One candidate at a time, PET-OMAD-S calculations in UPET give the transverse speed of sound of 14 crystals of space group R-3m until one reaches 1.891 km/s, within 0.100 km/s. The volume per atom of every candidate is known from earlier calculations and listed below.

```
candidate  volume per atom (Å³)
LiCoSe2                   16.17
YScAl2N4                  10.47
Sr2BrN                    23.74
AgSbTe2                   26.98
Bi4S3                     27.35
Hf2Nb3N5                  10.82
Sc2Al3Ga                  17.43
Ag5Pt3                    15.82
Ni3Pb2Se2                 18.22
CsYTe2                    37.70
Hf2AlC                    16.29
TaWGe2                    17.01
LiGaO2                     8.84
Sb                        29.77
```

Among crystals of space group R-3m, those with a larger volume per atom mostly have a lower transverse speed of sound, according to earlier results. The choice follows that.

The first candidate is Hf2AlC. Its transverse speed of sound comes out as 2.843 km/s. To bring the value down, the next candidate has a larger volume per atom: Sr2BrN (23.74 Å³). It returns 2.483 km/s. A straight line through the last two results puts the target at a volume per atom of about 35.99 Å³. Closest among those left is CsYTe2 (37.70 Å³), which gives 1.783 km/s. To bring the value up, the next candidate has a smaller volume per atom: Sb (29.77 Å³). It returns 1.921 km/s. The search ends here, after four runs. This crystal is the one sought.